Search over strain along [0001] under uniaxial stress for a chosen minimum direct gap of BN (wurtzite)

Calculations with r2SCAN in the unnamed plane-wave code were used to find at which strain along [0001] under uniaxial stress the minimum direct gap of BN (wurtzite) came to 8.09 eV, within 0.05 eV. At no setting other than 0, +1, +2 and +3 % was a run possible.

A first calculation at 0 % yielded 9.00 eV.
The value from the first run was too high, and that run had already used a setting at the limit of the range. This left settings on one side only. The run with +2 % gave 8.50 eV.
A linear estimate from the last two runs gave about +3.6 %, and the calculation was therefore made at +3 %, the nearest setting, yielding 8.08 eV.
This was within the tolerance, and the search ended.